For ScGaIn4N6 (C2/m), the band gap depends on biaxial strain in the (001) plane. The aim is a value of 0.64 eV, within 0.01 eV. The calculations are done with PBEsol in FLEUR. The settings at which a calculation may be performed are restricted to -2.4, -1.6, -0.8 and 0 %.

The first result is 0.69 eV. It comes from the run at −2.4 %. The first value was too high. It came from a setting at the end of the range. Every other setting lies on the same side. We try −1.6 % and get 0.64 eV. The target is 0.64 eV, and this is within the tolerance. We stop here.